This section determines the biaxial strain in the (110) plane at which the volume per atom of Li2Fe2AsP (P4mm) reaches 13.96 Å³, within 0.04 Å³. The question is answered by calculations with PBEsol in VASP. Results can be obtained at 0, +1, +2 and +3 %, and at no other settings.

The search begins at 0 %, where the result is 13.52 Å³.
It is known that stretching a crystal usually gives it more volume. As the value at this stage is too low, the search proceeds to +2 %, which gives 13.98 Å³.
This value lies within the tolerance, and the search concludes.
The exact target of 13.96 Å³ would, according to interpolation between the runs, be attained at about +1.91 %.